**Finding a crystal with a given minimum direct gap among crystals that contain fluorine**

The task is to find, among 15 crystals that contain fluorine, one whose minimum direct gap equals 5.5 eV within 0.2 eV. Calculations with PBE in VASP 6.6.1 are done one candidate at a time.

Each candidate's formation energy is available from earlier calculations. These values appear in the table that follows.

```
candidate                  formation energy (eV/atom)
MgAgF3 (cubic perovskite)                       -2.50
BaClF (P4/nmm)                                  -3.30
LiZnF3 (Cmcm)                                   -2.50
BaZnAsF (P4/nmm)                                -1.91
LiSbF4 (R-3m)                                   -2.38
Cs3AlF6 (Fm-3m)                                 -3.14
BaLiF3 (cubic perovskite)                       -3.51
Pt3PO4F3 (R3)                                   -0.86
Rb4PdPtF12 (R-3m)                               -2.15
La2Y2N3F3 (Pm)                                  -2.47
CaLiInF6 (P-31c)                                -3.09
ZnCdF4 (I4_1/a)                                 -2.22
RbBF4 (P4/mbm)                                  -2.39
SrBIF4 (F-43m)                                  -2.74
Cs3TiF7 (P4/mbm)                                -3.17
```

Earlier results suggest a rule that holds for crystals that contain fluorine. Where the formation energy is higher, the minimum direct gap is mostly smaller. We follow this rule in choosing candidates.

1. A first calculation, for Cs3TiF7, gives a minimum direct gap of 3.1 eV.
2. The value is too low. A lower formation energy is called for, so BaLiF3 comes next (-3.51 eV/atom). The result is 6.7 eV.
3. Drawing a straight line through the last two points, we expect the target at a formation energy of roughly -3.40 eV/atom. We take BaClF (-3.30 eV/atom), the nearest remaining. The result is 5.4 eV.

This is the crystal we were looking for.